**Adjustment of pressure to set the maximum zone-centre phonon frequency without LO shift of GaIn3Se2S2 (P3m1)**

Calculations with PBE+D3(BJ) in VASP 6.6.1 were used to find the pressure giving GaIn3Se2S2 (P3m1) a maximum zone-centre phonon frequency without LO shift of 299.40 cm⁻¹, within 1.00 cm⁻¹. The set of settings was fixed in advance at 0, 1.5, 3 and 6 GPa, so runs could be made at these values only.

The run at 0 GPa came first and gave 283.24 cm⁻¹. After the first run at an extreme setting gave a value that was too low, the search was limited to settings on one side. The result for 1.5 GPa was 291.45 cm⁻¹. From the last two runs, a linear estimate pointed to about 3.0 GPa. At 3 GPa, the nearest setting available, the result was 299.24 cm⁻¹. This was close enough to 299.40 cm⁻¹, and the search was closed after three runs.